Among 8 crystals of three elements, we looked for one with a minimum direct gap of 1.24 eV, within 0.06 eV. The minimum direct gap was calculated with rVV10 in the unnamed plane-wave code, candidate by candidate. The table below lists the known mean atomic mass of each candidate.

| candidate | mean atomic mass (u) |
|---|---|
| In2Ge2O5 (P-3m1) | 50.54 |
| Sc2CCl2 (P-3m1) | 34.56 |
| H8C13S (P2/c) | 8.92 |
| BiTeBr (P6_3mc) | 138.83 |
| ZrHfS4 (P-3m1) | 66.33 |
| GeSnO2 (Pmn2_1) | 55.83 |
| H8C13O (P2/c) | 8.19 |
| H27SeC17 (P-1) | 6.90 |

We relied on a trend seen in crystals of three elements. Where the mean atomic mass was higher, the minimum direct gap was mostly smaller. The next candidate was picked on that basis.

The search began with In2Ge2O5, which gave 0.39 eV.

The value fell short, so we moved to a lower mean atomic mass. H27SeC17, at 6.90 u, gave 2.44 eV.

We drew a straight line through the last two results. It reached the target at a mean atomic mass of about 32.45 u. The closest remaining candidate was Sc2CCl2 (34.56 u). It gave 1.13 eV.

The result was below the target. We chose H8C13S, whose mean atomic mass was lower at 8.92 u. It gave 2.39 eV.

The search ended without a match. The results so far and the search rule put the wanted mean atomic mass between 8.92 u and 34.56 u. No untried candidate lay in that range. The closest result was that of Sc2CCl2, at 1.13 eV.